Mean nearest-neighbour distance of CuSn3 (C2/m) as a function of pressure

This section describes a search for the pressure that brings the mean nearest-neighbour distance of CuSn3 (C2/m) to 2.714 Å, within a tolerance of 0.003 Å. All runs used PBEsol in GPAW. Only the settings 0, 2, 4 and 6 GPa are accessible in these calculations.

The search begins at 0 GPa, with a result of 2.777 Å. Our value is too high. We know that pressure usually brings the atoms closer together, so the next setting to try is 2 GPa, and it yields 2.756 Å. Fitting a straight line to the last two points gives an estimate of about 6.0 GPa. The next run is at the nearest available setting, 6 GPa, and gives 2.715 Å. This is within the tolerance of the target, and the search ends here.

For reference, every run discussed so far is collected in the following table in the order it was made.

\begin{tabular}{lr}
\hline
pressure (GPa) & mean nearest-neighbour distance (Å) \\
\hline
0 & 2.777 \\
2 & 2.756 \\
6 & 2.715 \\
\hline
\end{tabular}